**Biaxial strain in its plane needed for the target ionisation energy of GeSe (single layer)**

At which biaxial strain in its plane does the ionisation energy of GeSe (single layer) come to 5.259 eV, within 0.050 eV? We answer this with HSE06 calculations in VASP. Before these calculations, all structures had been relaxed with PBE. The available settings are limited to -3, -1.5, 0, +1.5 and +3 %.

At -3 %, the first run gives 4.237 eV. Result of the first run: too low, at the end of the range of settings. The search therefore continues on the one remaining side, with 0 %, which gives 4.766 eV.

A straight line through the last two results meets the target at about +2.8 %, so we run at the nearest available setting, +3 %, and get 5.239 eV. This is within tolerance of the target, so the search ends.